The task: find the share of Ba replaced by Ta at which BaSi2 (CdI2 type) has a density of states near the Fermi level of 0.363 states/eV per atom, within 0.007 states/eV per atom. We calculate with r2SCAN in the unnamed plane-wave code. Here the calculation accepts only a few settings, namely 0, 5.56, 11.11 and 16.67 %.

We begin at 11.11 %, which gives 0.407 states/eV per atom. The result is above the target. To find the direction, we run at 0 % as well, and obtain 0.300 states/eV per atom. We fit a straight line to the last two runs and read off about 6.5 %. The run at 5.56 %, nearest to that, gives 0.360 states/eV per atom. We are now within the tolerance, so no further run is needed. The search takes three runs in total.